Which of 13 point defects in crystals that contain oxygen has a change in volume per atom of 8.4 %, within 0.3 %? I calculated the change in volume per atom with PBEsol in the unnamed plane-wave code, one candidate at a time.

Here is the distance to the site's neighbours of each candidate, as found in earlier calculations.

\begin{tabular}{lrrr}
\hline
candidate & crystal structure & defect & mean distance to neighbours (Å) \\
\hline
TaBiO4 & P-1 & Se-doped, cell of 24 atoms & 2.539 \\
Nb4O5 & P4\_2/nmc & W-doped, cell of 36 atoms & 2.100 \\
Mg4ZnO5 & C2/m & 12.5\% Li & 2.152 \\
SrTiO3 & cubic perovskite & Ir-doped, cell of 40 atoms & 1.965 \\
Ga2O3 & C2/m & 12.5\% Ni & 1.968 \\
La3NbO7 & Pnma & Sr-doped, cell of 44 atoms & 2.554 \\
ZrSiO4 & Imm2 & 12.5\% Sb, −1.5\% biaxial strain in the (110) plane & 1.978 \\
Mg3ZnO4 & Cmmm & Bi-doped, cell of 48 atoms & 2.310 \\
CdO & rock salt & 12.5\% As & 2.533 \\
ZnAl2O4 & spinel & P-doped, cell of 28 atoms & 2.265 \\
CaV2O5 & Pmmn & S-doped, cell of 32 atoms & 2.097 \\
Y2CO & R-3m & Cl-doped, cell of 28 atoms & 2.659 \\
CaV2O6 & C2/m & Sn-doped, cell of 27 atoms & 2.009 \\
\hline
\end{tabular}

For point defects in crystals that contain oxygen, earlier results show a clear tendency: a larger distance to the site's neighbours mostly comes with a larger change in volume per atom. I let this guide the choice.

I started with P-doped ZnAl2O4, which gives 5.5 %.

That is too low, so next comes a crystal with a larger distance to the site's neighbours: CdO with 12.5% As, with 2.533 Å. It gives 8.6 %.

That meets the target of 8.4 %, so this crystal is the one.